The question here is which of the 11 crystals that contain barium comes to a band gap of 4.0 eV, to within 0.2 eV. Calculations are done one candidate at a time, with HSE06 in the unnamed plane-wave code. All structures were relaxed with r2SCAN in an earlier step, and were not relaxed again for these calculations. Each candidate's mean atomic mass, known in advance, is as follows.

| candidate | structure | mean atomic mass (u) |
|---|---|---|
| BaMo3Se3 | P6_3/m | 94.6 |
| Ba2SiGeN4 | I-4 | 53.9 |
| Ba2MgTeO6 | Fm-3m | 52.3 |
| Ba3As2O8 | R-3m | 53.1 |
| BaCaW2S8 | I-4 | 66.8 |
| BaRh2As2 | I4/mmm | 98.6 |
| Ba2TiSnO6 | P4mm | 53.7 |
| BaCuTe2 | P4/nmm | 114.0 |
| Ba6Ni5O15 | R32 | 52.2 |
| Ba2CaPb3O9 | P-3m1 | 72.0 |
| BaSr2Ti3O9 | P-3m1 | 40.0 |

Earlier work on crystals that contain barium suggests that their mean atomic masses and band gaps mostly move in opposite directions, a higher mean atomic mass going with a smaller band gap. That guided the selection here.

First candidate: Ba3As2O8, 6.3 eV. Too high. Moving to a higher mean atomic mass, the search takes Ba2CaPb3O9, at 72.0 u, which returns 0.0 eV. Taking the last two results as points on a straight line places the target at a mean atomic mass near 60.0 u. With 53.9 u, Ba2SiGeN4 is the nearest remaining candidate. It gives 3.5 eV. As the result falls short of the target, the next candidate has a lower mean atomic mass. Ba2TiSnO6 (53.7 u) yields 4.1 eV. That matches 4.0 eV closely enough, so the search stops after four runs.